### Finding the biaxial strain in the (10-10) plane that gives In2O3 (R-3c) a chosen mean nearest-neighbour distance

At which biaxial strain in the (10-10) plane does the mean nearest-neighbour distance of In2O3 (R-3c) reach 2.146 Å, within 0.001 Å? Calculations with PBE in VASP answer this. Calculations can be run only at the settings -1, -0.5, 0, +0.5 and +1 %, so the answer has to be taken from among these values.

The first run, at -0.5 %, gives 2.152 Å. It is known that stretching a crystal usually moves its atoms apart. As the value obtained so far is too high, the search moves to -1 %, and the result there is 2.146 Å. Since this falls within the tolerance, the search is complete after two runs.